Search of crystals of space group Pm that contain tellurium for a specified value of band gap

From a set of 11 crystals of space group Pm that contain tellurium, a crystal with a band gap of 1.2 eV is sought, with a tolerance of 0.1 eV. The band gap is computed for one candidate at a time using r2SCAN in VASP. For all candidates, the mean atomic mass is available in advance. The values are as follows.

| candidate | mean atomic mass (u) |
|---|---|
| Sb3As5Te6 | 108 |
| Ba4Ge2Te3Se4S | 102 |
| Fe2Te3Se | 96 |
| Mg2BeCd2HgTe6 | 104 |
| Ag6AsPTe8 | 111 |
| Bi3As5Te6 | 126 |
| MgZn3Te2Se2 | 79 |
| Ge4Te3Se | 94 |
| BiSb2As5Te6 | 114 |
| Sn2Pb2TeSeS2 | 115 |
| Pb2TeSe | 155 |

Earlier results for crystals of space group Pm that contain tellurium show that those with a higher mean atomic mass mostly have a smaller band gap. This relation is used to guide the choice of candidates.

Starting with Sn2Pb2TeSeS2, the result obtained is 0.3 eV.

This is too low, so a crystal with a lower mean atomic mass is chosen next: Ge4Te3Se, with a mean atomic mass of 94 u. It gives 0.5 eV.

Being below the target, this result points to a crystal with a lower mean atomic mass. MgZn3Te2Se2, whose mean atomic mass is 79 u, gives 1.6 eV.

After three runs, the workflow stops with no result in the required range. The selection rule, applied to the values computed so far, indicates a mean atomic mass between 79 u and 94 u for the wanted crystal. None of the candidates not yet computed lies in this range. The value closest to it is 1.6 eV, obtained for MgZn3Te2Se2.